Which of 11 crystals that contain magnesium has a minimum direct gap of 2.171 eV, within 0.200 eV? Minimum direct gap is calculated one candidate at a time with TPSS in VASP.

Known mean atomic mass of the candidates:

| candidate | structure | mean atomic mass (u) |
|---|---|---|
| MgAl2O4 | spinel | 20 |
| Mg3SeS2 | I4/mmm | 36 |
| Mg5ZnO6 | Cmmm | 24 |
| Mg3ZnTe4 | P-43m | 81 |
| Rb2Mg2SbP | P4mm | 62 |
| SrMg2Bi2 | P-3m1 | 111 |
| MgGeN2 | P3m1 | 31 |
| MgSiO3 | R3c | 20 |
| MgZnTe2 | P3m1 | 86 |
| Na2Mg2SbP | P4mm | 41 |
| MgS | P6_3mc | 28 |

The choice is guided by earlier results for crystals that contain magnesium: where the mean atomic mass is higher, the minimum direct gap is mostly smaller.

First candidate: MgSiO3, minimum direct gap 5.620 eV.

This is too high, so a crystal with a higher mean atomic mass is taken next: Mg3ZnTe4, whose mean atomic mass is 81 u. It gives 2.064 eV.

This crystal lies within tolerance of the target, and the search is complete.